### Locating the biaxial strain in the (0001) plane at which Os (hcp) attains a given basal-plane Drude plasma energy

Using PBEsol in the unnamed code, we determined the biaxial strain in the (0001) plane required for the basal-plane Drude plasma energy of Os (hcp) to equal 7.92 eV within 0.04 eV. Runs are available at -1.6, -0.8, 0, +0.8 and +1.6 % and at no other settings.

The first run was performed at -1.6 % and gave 8.49 eV. An extreme setting was used for the first run, and its value exceeded the target. The remaining candidates therefore all lay to one side of it. Moving to 0 % gave 8.09 eV. The last two results, joined by a straight line, point to about +0.68 %. A calculation at the nearest available setting, +0.8 %, gave 7.90 eV. With this value inside the tolerance, the search was concluded.